Target volume per atom for Pb (fcc) and the share of Pb replaced by Al that yields it

Target: a volume per atom of 28.729 Å³ for Pb (fcc), within 0.500 Å³. The share of Pb replaced by Al is varied. Runs use PET-OMAD-S in UPET. Runs are available only at 0, 25, 50, 75 and 100 %.

Run 1 at 50 % gives 24.109 Å³. The result is too low. One point does not give a direction. So the next run is at 75 %, giving 20.446 Å³. A linear estimate from the last two runs puts the target at about 18 %. The next run is at 25 %, the nearest setting. Result: 27.600 Å³. The last step went the right way, but not far enough. The next run is at 0 %, further on. It gives 30.059 Å³. No available setting hits 28.729 Å³. Between 0 % and 25 % the result crosses the target, but both ends fall outside the tolerance. Nearest: 25 %, 27.600 Å³. Straight-line estimate: about 14 %.